How I picked one of the crystals of space group P4/mmm for its elastic constant C13

Which of 10 crystals of space group P4/mmm has an elastic constant C13 of 54.2 GPa, within 4.0 GPa? I worked through them one at a time with PET-MAD-S 1.6 calculations in UPET.

The table below lists the formation energy of every candidate, as known from earlier calculations.

| candidate | formation energy (eV/atom) |
|---|---|
| Ti3Cu2W | -0.039 |
| TiNbRu2 | -0.547 |
| Zr2TiAl | -0.189 |
| BaZrIn6 | -0.330 |
| ZnSnTeSe | -0.312 |
| NaLiCl2 | -2.062 |
| TaVAl6 | -0.351 |
| K5ICl4 | -2.034 |
| TaMoC2 | -0.310 |
| Pt5Rh | -0.024 |

For crystals of space group P4/mmm, earlier results show that those with a higher formation energy mostly have a higher elastic constant C13, so I used that to guide the choice.

For Ti3Cu2W, my first candidate, the elastic constant C13 is 117.6 GPa.

With the value too high, the next candidate is TiNbRu2, with a lower formation energy (-0.547 eV/atom). It yields 104.3 GPa.

This is too high, so a crystal with a lower formation energy is next: K5ICl4, with -2.034 eV/atom. It gives 5.0 GPa.

So the search ends without a result this time. Given what I've computed and the rule I followed, a formation energy between -2.034 eV/atom and -0.547 eV/atom is what I'd need, but there's no untried candidate left in that range. The value that came closest was that of K5ICl4, 5.0 GPa, and that was after three runs.